Finding the strain along [001] under uniaxial stress that gives YScAlN3 (Imm2) a target density

We want the strain along [001] under uniaxial stress at which YScAlN3 (Imm2) has a density of 4.84 g/cm³, give or take 0.01 g/cm³. The runs below use PBEsol in VASP. For this one, runs can be done at -1.2, 0, +1.2 and +2.4 % and nowhere in between.

At 0 % the result is 4.91 g/cm³. At this point the result is too high. The physics helps here: stretching a crystal usually lowers its density. So +2.4 % is the sensible next step, and it returns 4.84 g/cm³. The result is within the tolerance around the target, which ends the search after two runs.